This search concerns LaLuAl2O6 (P4/mmm). We want the pressure at which its lattice parameter a is 3.728 Å, within 0.001 Å. All runs use PET-OMat-S in UPET 0.3.1. Pick the setting from this list: 0, 1.5, 3 and 4.5 GPa. Other values cannot be run.

At 0 GPa, the first run gives 3.746 Å.

The value so far is too high. Since pressure usually shortens the lattice parameters, we move to 1.5 GPa. It gives 3.737 Å.

A linear estimate from the last two runs gives about 3.0 GPa. The nearest setting available is 3 GPa. There we get 3.728 Å.

That meets the target of 3.728 Å. No more runs are needed.